### Choosing the biaxial strain in the (100) plane to tune the mean nearest-neighbour distance of PbTiO3 (Amm2)

Question: which biaxial strain in the (100) plane gives PbTiO3 (Amm2) a mean nearest-neighbour distance of 1.987 Å, to within 0.001 Å? Runs with Quantum ESPRESSO 7.5 at the PBE level settle it. The calculations are limited to -3, -2, -1 and 0 %.

Starting at 0 %, we obtain 1.981 Å. Since the first run was already at an end of the range and came out too low, all remaining settings lie on one side. −1 % is next and gives 1.987 Å. This lies close enough to the target of 1.987 Å, and the search is complete after two runs.